For Sr2AlBiO6 (Fm-3m) we ask which pressure gives a band gap of 0.430 eV within 0.030 eV. The answer comes from a series of PBEsol calculations carried out in VASP. Only 0, 3, 6 and 9 GPa can be chosen as settings for a run.

The starting run at 0 GPa comes out at 0.252 eV. The first run used a setting at one end of the range, and its value came out too low. That leaves only settings on one side, so the next run uses 3 GPa, which gives 0.437 eV. Since this lies within the tolerance, we stop here.